This search seeks the strain along [110] under uniaxial stress at which the mean nearest-neighbour distance of CdSe (zinc blende) equals 2.6362 Å within 0.0005 Å, computed with PBEsol in the unnamed code. Calculations are available only at -3, -1.5, 0, +1.5 and +3 %.

Starting at 0 % gives 2.6335 Å. The value is too low. Since stretching a crystal usually moves its atoms apart, the next setting is +1.5 %, which gives 2.6349 Å. Linear estimation puts the target at about +2.9 %. The nearest setting available is +3 %, giving 2.6361 Å. This satisfies the tolerance, and the search is complete after three runs.